13 crystals of space group C2. Looking for a band gap of 0.4 eV (within 0.1 eV). One calculation per candidate, PBE in CP2K 2026.2. Known from earlier runs: the formation energy of each candidate. See the table.

| candidate | formation energy (eV/atom) |
|---|---|
| TiTaSi3Ge | -0.4169 |
| LaYTaNbO8 | -3.2067 |
| ZrTi3Si4Ge4 | -0.4498 |
| Si3TeO8 | -2.1573 |
| TiMoSi2Ge2 | -0.2970 |
| Al3Ga2InSb6 | -0.1733 |
| Zr3Hf3Ti2O16 | -3.3647 |
| Li2HfMoO6 | -2.4708 |
| Si11Ge | 0.0077 |
| LuY3Mg2 | 0.0436 |
| Li2HfWO6 | -2.6224 |
| TaNb3N4 | -1.2178 |
| ZrTaSi2Ge2 | -0.4258 |

We pick using a trend seen before in crystals of space group C2. Those with a higher formation energy mostly have a smaller band gap. The trend is not assumed beyond crystals of space group C2.

LuY3Mg2 first. Result: 0.0 eV. Under target, so lower formation energy next. Candidate Al3Ga2InSb6, formation energy -0.1733 eV/atom. Result: 0.3 eV. This crystal is the one we wanted. Search done after two runs.